Target: a density of states near the Fermi level of 0.577 states/eV per atom for Cr3B4 (Immm), within 0.005 states/eV per atom. Parameter: biaxial strain in the (001) plane. Method: r2SCAN+rVV10 in VASP. All calculations used geometries relaxed beforehand with PBE. Calculations are available only at the following settings: -1, 0, +1 and +2 %.

The first run, at 0 %, gives 0.609 states/eV per atom. The value is too high, and the direction of change is not yet known, so a second run is made at +1 %, giving 0.645 states/eV per atom. The linear estimate is -0.9 %. The next run is therefore at -1 %, and it gives 0.577 states/eV per atom. The result is within the tolerance, so no further runs are needed. Total: three runs.